A target band gap among crystals of space group I-42d

The search covers 9 crystals of space group I-42d for a band gap of 9.246 eV, within 0.200 eV. Each candidate is run separately with HSE06@PBE in GPAW. The geometries used here were relaxed with PBEsol beforehand. Each candidate's mean atomic mass is known beforehand and listed below.

```json
[
  {"candidate": "MgSiP2", "mean atomic mass (u)": 28.6},
  {"candidate": "GeSn2N4", "mean atomic mass (u)": 52.3},
  {"candidate": "CaGeN2", "mean atomic mass (u)": 35.2},
  {"candidate": "LiBO2", "mean atomic mass (u)": 12.4},
  {"candidate": "NaPN2", "mean atomic mass (u)": 20.5},
  {"candidate": "InAgS2", "mean atomic mass (u)": 71.7},
  {"candidate": "MgZnO2", "mean atomic mass (u)": 30.4},
  {"candidate": "CdGeP2", "mean atomic mass (u)": 61.7},
  {"candidate": "LiGaTe2", "mean atomic mass (u)": 83.0}
]
```

Since a higher mean atomic mass has mostly meant a smaller band gap for crystals of space group I-42d in earlier results, the next candidate is picked by its mean atomic mass.

The search starts with LiGaTe2, which gives 2.392 eV.

To go up, the next choice is NaPN2, whose mean atomic mass of 20.5 u is lower. It gives 6.163 eV.

Since the result falls short of the target, the next candidate is chosen with a lower mean atomic mass. This is LiBO2, with a mean atomic mass of 12.4 u, and its calculation yields 9.195 eV.

With this result the search has found its crystal, after three runs.